Which of 12 bismuth-doped crystals has a change in volume per atom of 0.96 %, within 0.20 %? To find out, the change in volume per atom is calculated with MACE-MPA-0 in MACE 0.3.16, one candidate at a time. Previous calculations supply the starting point here, namely the distance to the site's neighbours of each candidate:

| candidate | crystal structure | defect | mean distance to neighbours (Å) |
|---|---|---|---|
| Sb4Te4SeS | P1 | Bi-doped, cell of 30 atoms | 3.0523 |
| BaCaSb4 | Pm | Bi-doped, cell of 24 atoms | 3.0350 |
| Zn2TeSe | P-4m2 | Bi-doped, cell of 32 atoms | 2.6437 |
| MgTe | Imm2 | Bi-doped, +0.5% biaxial strain in the (110) plane, cell of 32 atoms | 2.7952 |
| Mg2InSbN4 | Pmn2_1 | Bi-doped, cell of 32 atoms | 2.3464 |
| SiGeO4 | C2 | Bi-doped, cell of 36 atoms | 2.1655 |
| SiO2 | C2/c | Bi-doped, cell of 24 atoms | 2.1399 |
| CoSi | R3 | Bi-doped, +1.6% biaxial strain in the (111) plane, cell of 32 atoms | 2.6805 |
| Ga4CdSb4Se | R3m | Bi-doped, cell of 40 atoms | 2.8014 |
| SiGe4 | I-4m2 | Bi-doped, cell of 30 atoms | 2.6887 |
| RuTeSe | Pmn2_1 | Bi-doped, cell of 24 atoms | 2.7379 |
| CdHg3Te2Se2 | Cmm2 | Bi-doped, cell of 32 atoms | 2.8614 |

Earlier results for bismuth-doped crystals offer a useful guide: among them, a larger distance to the site's neighbours mostly goes with a smaller change in volume per atom. That pattern shapes the choice of which candidate to try. To start with, Bi-doped CoSi is calculated and gives 2.64 %. Being too high, the result points towards a larger distance to the site's neighbours, so Bi-doped CdHg3Te2Se2 is tried next. Its distance to the site's neighbours is 2.8614 Å, and it yields 0.23 %. Following a straight line through the last two points leads to a distance to the site's neighbours of about 2.8066 Å. The best match left is Bi-doped Ga4CdSb4Se, with 2.8014 Å, and the calculation returns 1.03 %. Bi-doped Ga4CdSb4Se delivers 1.03 %, within range of 0.96 %, which brings the search to an end.